## Determination of the biaxial strain in the (001) plane that gives Mn3Ni3Sn2 (Amm2) a specified volume per atom

For Mn3Ni3Sn2 (Amm2), the biaxial strain in the (001) plane is sought at which the volume per atom equals 13.242 Å³ within a tolerance of 0.030 Å³. The volume per atom is calculated with PBEsol using VASP. Calculations are available only at -2.4, -1.2, 0, +1.2 and +2.4 %.

Initially, a run is made at +2.4 %. It returns 13.409 Å³. Because stretching a crystal usually gives it more volume, a value that is too high points to 0 % as the next setting. This run gives 13.081 Å³.

A straight line through the two most recent results suggests the target near +1.2 %. The closest available setting is at +1.2 %, and there the value is 13.249 Å³. This is within the tolerance of the target, and the search ends here.

For reference, all runs are collected in the table below in chronological order.

<table>
<tr><th>strain (%)</th><th>volume per atom (Å³)</th></tr>
<tr><td>2.4</td><td>13.409</td></tr>
<tr><td>0</td><td>13.081</td></tr>
<tr><td>1.2</td><td>13.249</td></tr>
</table>